The task is to identify, among 8 single layers, a crystal whose effective hole mass equals 1.177 mₑ within 0.040 mₑ. Calculations are performed with r2SCAN+rVV10 in VASP for one candidate at a time. All calculations start from crystal structures that had been relaxed beforehand with PBEsol.

Earlier calculations provide the band gap for every candidate, and these values are collected in the table below.

```
candidate	band gap (eV)
BiSbS3	1.0
B2CS	1.7
GaSe	2.6
BiSbSe3	0.9
ZrTi2S6	0.5
GeTe	0.6
BiSbTe3	1.1
B2SeC	0.8
```

In earlier results for single layers, those with a larger band gap have mostly shown a larger effective hole mass too, and the selection of candidates relies on this. For B2SeC, with which the search opens, the result is 0.235 mₑ. Because the last result is too low, we move to B2CS, whose band gap of 1.7 eV is larger. The calculation yields 0.389 mₑ. The result is below the target, so we continue with GaSe, a candidate with a larger band gap (2.6 eV), and obtain 2.886 mₑ. With the target set at 1.177 mₑ, the computed values and the rule behind the search indicate that the crystal sought should have a band gap somewhere between 1.7 eV and 2.6 eV. None of the untried candidates lies in that range, so the search ends after three runs. The result that came nearest was 0.389 mₑ, obtained for B2CS.